Which crystal, of 10 crystals that contain aluminium, reaches an effective electron mass of 0.736 mₑ, within 0.030 mₑ? Candidates are calculated singly with r2SCAN in VASP 6.6.1. Known values of the minimum direct gap, from earlier calculations:

| candidate | minimum direct gap (eV) |
|---|---|
| AlInAs2 (P3m1) | 1.08 |
| ScTa2AlO8 (P2) | 4.30 |
| ScAl3In4N8 (Pm) | 1.43 |
| Al2O3 (R-3c) | 7.18 |
| LaLu2AlO6 (Pmn2_1) | 4.18 |
| BaZrAl2O6 (P4/mmm) | 2.54 |
| Al2GaInSb4 (R3m) | 0.36 |
| AlGa2BP4 (Cm) | 1.38 |
| Y2ScAlO6 (P-6m2) | 3.59 |
| Sc3Al2BN6 (P3m1) | 3.05 |

Earlier results for crystals that contain aluminium show that those with a larger minimum direct gap mostly have a larger effective electron mass. This guides the choice of candidate.

1. Starting with BaZrAl2O6 gives 0.650 mₑ.
2. The result falls short of the target, so a crystal with a larger minimum direct gap follows. Sc3Al2BN6, with 3.05 eV, gives 0.724 mₑ.

That matches 0.736 mₑ within the tolerance. The search stops after two runs.